This section searches 10 crystals that contain sodium for one with a formation energy of 0.416 eV/atom, to within 0.080 eV/atom. Candidates are calculated one at a time with LDA in VASP.

Earlier calculations provide the volume per atom of each candidate, and the table below summarises them.

| candidate | volume per atom (Å³) |
|---|---|
| KNa2BN2 (I4/mmm) | 14.34 |
| NaCdP (P6_3mc) | 23.93 |
| NaTlS2 (R-3m) | 21.10 |
| NaTlO2 (R-3m) | 12.93 |
| NaTaSO2 (P4/mmm) | 14.93 |
| Na2TaVO6 (R3) | 10.78 |
| NaTlSe2 (R-3m) | 24.07 |
| KNaTe (P4/nmm) | 32.20 |
| Na2SeO (P6_3mc) | 17.40 |
| NaAs3 (R-3m) | 31.37 |

The choice was guided by a trend seen in earlier results for crystals that contain sodium, namely that a larger volume per atom mostly comes with a higher formation energy.

Starting with NaTlSe2, the calculated formation energy is -0.519 eV/atom.

This is too low, so a crystal with a larger volume per atom is tried next: NaAs3, whose volume per atom is 31.37 Å³. It gives 0.394 eV/atom.

This value meets the target within the tolerance, so this crystal is the one being looked for.